## Search over strain along [100] under uniaxial stress for a chosen maximum atomic spin moment in NbCrN2 (P4/mmm)

The aim is to find the strain along [100] under uniaxial stress at which the maximum atomic spin moment of NbCrN2 (P4/mmm) reaches 2.16 μB, to within 0.01 μB. The maximum atomic spin moment is calculated with PBEsol in Quantum ESPRESSO. Calculations are available only at the following settings: -3, -1.5, 0, +1.5 and +3 %.

Starting at 0 %, the result is 2.14 μB. That falls short of the target, but one point alone does not indicate which way to go. A second run at -3 % gives 2.08 μB. On a straight line through the two latest runs, the target falls at about +1.0 %. At +1.5 %, the nearest setting, the value is 2.16 μB. This is within the tolerance, and the search ends after three runs.